## The formation energy of crystals that contain carbon and the search for a prescribed value

The following question is considered: which of 13 crystals that contain carbon has a formation energy of 0.1778 eV/atom, within 0.0400 eV/atom? The formation energy is obtained with PBE in SIESTA, one candidate after another. Values of the volume per atom are available from earlier calculations for all candidates and are summarised in the following table.

```
candidate,volume per atom (Å³)
LaYRe4Si2C2 (Amm2),16.205
ZrSi5SnC5 (Cm),13.199
Nb2CN (Cmmm),11.131
Zr3SnC4 (P-43m),16.703
MoC (WC type),10.422
Si7C (P-43m),17.773
TaNbCN (P4/mmm),11.028
ZrAlC2 (R-3m),11.634
Li2CO3 (C2/m),9.075
Cr8CN3 (C222),9.713
TiSiC2 (R3m),11.968
TaNbC2 (R-3m),11.271
CsLu2AsC (P4mm),32.818
```

Earlier results for crystals that contain carbon show that those with a larger volume per atom mostly have a higher formation energy. This is used to guide the choice of candidates.

The calculation is first performed for TaNbCN, yielding a formation energy of -0.8969 eV/atom. The value is too low. The next candidate is therefore Si7C, whose volume per atom is larger, at 17.773 Å³, and for which 0.1797 eV/atom is obtained. With this, the crystal that was sought has been found.